# Crystals of three elements: a search by band gap

In this exercise I search 8 crystals of three elements for a band gap of 0.469 eV, within 0.050 eV, calculating one candidate at a time with SCAN in VASP. All calculations start from structures relaxed with another method, PBEsol.

Below is the mean atomic mass of all candidates, known before the search.

\begin{tabular}{lr}
\hline
candidate & mean atomic mass (u) \\
\hline
HgZnTe2 (P-4m2) & 130 \\
TaNb3N4 (C2) & 64 \\
MgCuO2 (P-4m2) & 30 \\
TaVO4 (I4\_1md) & 49 \\
CuRhO2 (R-3m) & 50 \\
AuSbSe2 (P3m1) & 119 \\
NaBS2 (P2\_1/c) & 24 \\
Ti2GaC (P6\_3/mmc) & 44 \\
\hline
\end{tabular}

Earlier results for crystals of three elements show that those with a higher mean atomic mass mostly have a smaller band gap. I use this to choose the next candidate. I start with AuSbSe2. The calculation gives 0.000 eV. Too low. The next candidate should have a lower mean atomic mass, so I pick TaNb3N4 (64 u), which gives 0.000 eV. This is too low, so I take a crystal with a lower mean atomic mass next: TaVO4, whose mean atomic mass is 49 u. It gives 0.488 eV. It matches the target of 0.469 eV within the tolerance, so this is the crystal I was looking for.